We wanted to find the pressure at which the mean nearest-neighbour distance of CdZnS2 (P-4m2) came to 2.3584 Å, within 0.0030 Å, and answered this with PBEsol calculations in VASP 6.6.1. Runs could be carried out only at 0, 1.5, 3 and 4.5 GPa, so the search was restricted to these settings.

At 4.5 GPa, the first calculation gave 2.3363 Å. At this stage the value was too low. It is known that pressure usually brings the atoms closer together. The search therefore continued with 3 GPa, and the result was 2.3503 Å. According to a straight line through the two latest points, the target lay near 2.1 GPa. A run at 1.5 GPa, as close to this as possible, gave 2.3655 Å. No setting met the target. The results for 1.5 GPa and 3 GPa, two neighbouring settings, bracketed 2.3584 Å, but both lay outside the tolerance. The nearest was 1.5 GPa at 2.3655 Å, and linear interpolation between them put the target at roughly 2.2 GPa.

The runs, in the order in which they were made, were as follows.

\begin{tabular}{lr}
\hline
pressure (GPa) & mean nearest-neighbour distance (Å) \\
\hline
4.5 & 2.3363 \\
3 & 2.3503 \\
1.5 & 2.3655 \\
\hline
\end{tabular}